**Data on CaMg2Sb2 (P-3m1): minimum direct gap versus biaxial strain in the (0001) plane**

The search described below seeks the biaxial strain in the (0001) plane at which CaMg2Sb2 (P-3m1) has a minimum direct gap of 2.172 eV, within 0.020 eV, with every run done with mBJ in VASP. Each structure entered these calculations after a prior relaxation with PBEsol. Runs are available at -1.5, -1, -0.5 and 0 % and at no other settings, which means the setting in question can only be one of these.

The initial run is made at 0 % and gives 1.965 eV. The first run sat at one end of the available settings, and its value came out too low. That left settings on one side only, so the search moved to −0.5 %, which gave 2.068 eV. A straight line through the last two runs reaches the target at about −1.00 %, so the nearest available setting, −1 %, is taken next and gives 2.180 eV. This satisfies the tolerance, and the search is complete.